### Screening of crystals of four elements for a target band gap

Calculations with LDA in GPAW are performed on one candidate at a time to find which of 9 crystals of four elements has a band gap of 1.4 eV, within 0.1 eV. The crystal structures had previously been relaxed with PBE. Known values of the mean atomic mass for the candidates are collected in the following table.

<table>
<tr><th>candidate</th><th>mean atomic mass (u)</th></tr>
<tr><td>Ba2SrTi3O9 (P-3m1)</td><td>43.3</td></tr>
<tr><td>BaTiB2O6 (R-3)</td><td>30.3</td></tr>
<tr><td>SrTi2PbO6 (I4mm)</td><td>48.7</td></tr>
<tr><td>Cs2TlFeF6 (Fm-3m)</td><td>64.0</td></tr>
<tr><td>Ga5AsP2N2 (Cm)</td><td>51.3</td></tr>
<tr><td>Al3Ga2As2P3 (Imm2)</td><td>46.3</td></tr>
<tr><td>FeCoW4B4 (C2/m)</td><td>89.3</td></tr>
<tr><td>Ca2TiSiO6 (Fm-3m)</td><td>25.2</td></tr>
<tr><td>Sr6SnPbO2 (P4/mmm)</td><td>88.4</td></tr>
</table>

Earlier results indicate that, within crystals of four elements, the band gap mostly falls as the mean atomic mass rises: those with a higher mean atomic mass have a smaller band gap. The search was directed on this basis.

The first crystal examined is BaTiB2O6, and its band gap is 2.3 eV.

The value is too high, and Ga5AsP2N2, having a higher mean atomic mass of 51.3 u, is therefore examined. It gives 0.0 eV.

A linear estimate from the two most recent results suggests a mean atomic mass of roughly 38.5 u. The closest candidate left is Ba2SrTi3O9, at 43.3 u, which yields 1.7 eV.

From a straight line through the last two points, the target is expected near a mean atomic mass of 44.7 u. Among those remaining, Al3Ga2As2P3 (46.3 u) is nearest, and its calculation gives 1.4 eV.

This crystal is therefore the one that was sought, and the search was concluded after four runs.